The question was which of 9 films with (100) faces had an ionisation energy of 4.488 eV, within 0.100 eV. We calculated the ionisation energy one candidate at a time, with PBEsol in Quantum ESPRESSO. Earlier calculations had already given us the band gap of all the candidates. They are listed here.

```
candidate,crystal structure,film,band gap (eV)
NaGeNO(100),Pca2_1,5.6 Å,2.21
BaPbO3(100),I4/mcm,6.0 Å,0.90
TiSnO4(100),I-4m2,3.8 Å,2.90
CdPbS2(100),Pmn2_1,7.7 Å,1.58
Al2GaP3(100),Imm2,3.9 Å,2.07
KMg3Tl2Bi3(100),–,"7 Å, Tl at the surface",0.24
CsPbBr3(100),I4/mcm,8.1 Å,2.56
TiO2(100),Pbcn,9.1 Å,2.43
Al5As4P(100),I-4m2,4.0 Å,1.88
```

Earlier work on films with (100) faces had shown that a larger band gap mostly meant a higher ionisation energy, so we chose accordingly. The first candidate was NaGeNO(100), and its ionisation energy came out as 5.612 eV. The value was too high. Next came CdPbS2(100), a crystal with a smaller band gap (1.58 eV), and it gave 5.279 eV. It was too high, so we went for a crystal with a smaller band gap. That was BaPbO3(100), at 0.90 eV, and it came out at 5.549 eV. BaPbO3(100) broke the rule of thumb and moved away from the target, so more than band gap was at play. The search went on. Since the result was above the target, we moved to a smaller band gap and took KMg3Tl2Bi3(100) (0.24 eV), which gave 4.450 eV. That matched the target of 4.488 eV, and the search ended after four runs.